Among 14 crystals of space group Pmmm, one with a formation energy of -2.600 eV/atom to within 0.100 eV/atom was sought. Candidates were calculated one at a time with MACE-MPA-0 in MACE 0.3.16. Listed below is the mean nearest-neighbour distance for each candidate, as known from earlier calculations.

\begin{tabular}{lr}
\hline
candidate & mean nearest-neighbour distance (Å) \\
\hline
HfGeSn2O8 & 2.02 \\
Al6Cu5Ir & 2.58 \\
Hf2SiGe & 2.72 \\
BaSrHfPbO6 & 2.27 \\
BaZrSnPbO6 & 2.26 \\
SiGeSn2S8 & 2.41 \\
HfGeO4 & 1.98 \\
SiGeSn2Se8 & 2.59 \\
Fe3Co2Ni7 & 2.49 \\
FeCoPt2 & 2.68 \\
Zn2NiPt & 2.60 \\
Zr4CN3 & 2.30 \\
Co3Pd3Mo2 & 2.62 \\
AlFePdRh & 2.62 \\
\hline
\end{tabular}

The choice of candidates was guided by earlier results for crystals of space group Pmmm, in which those with a larger mean nearest-neighbour distance mostly show a higher formation energy.

First in line is HfGeSn2O8, yielding -2.227 eV/atom. As the value is above the target, HfGeO4 is chosen next for its smaller mean nearest-neighbour distance of 1.98 Å, and it gives -2.652 eV/atom. This matches -2.600 eV/atom within the tolerance, and the search ends with this crystal.